The task is to find which of 8 point defects in crystals that contain germanium has a maximum gap near the Fermi level of 1.560 eV, within 0.100 eV. The maximum gap near the Fermi level is calculated for one candidate at a time with r2SCAN in the unnamed plane-wave code.

The table below lists the distance to the site's neighbours of every candidate, as known from earlier calculations.

| candidate | crystal structure | defect | mean distance to neighbours (Å) |
|---|---|---|---|
| Si2GeN4 | Imma | S-doped, cell of 28 atoms | 2.213 |
| MgGeO3 | R-3 | Cu-doped, cell of 40 atoms | 2.115 |
| Ge | P4_32_12 | Zn-doped, cell of 48 atoms | 2.499 |
| Ge2SnO6 | C2 | Ag-doped, cell of 36 atoms | 2.014 |
| In2Ge2O7 | Fd-3m | Te-doped, cell of 44 atoms | 2.436 |
| Sc2Ge2O7 | C2/m | Bi-doped, cell of 33 atoms | 2.080 |
| Al2Ga2GeO8 | C2/m | F-doped, cell of 26 atoms | 2.131 |
| CaGe2O5 | Pbam | In-doped, cell of 32 atoms | 2.106 |

The search is guided by a trend seen in earlier results for point defects in crystals that contain germanium. Those with a larger distance to the site's neighbours mostly have a smaller maximum gap near the Fermi level.

Our first calculation, for Te-doped In2Ge2O7, gives a maximum gap near the Fermi level of 0.356 eV. Since the value is too low, we pick S-doped Si2GeN4, whose distance to the site's neighbours is smaller at 2.213 Å. The calculation gives 1.530 eV. This is the crystal the search was looking for.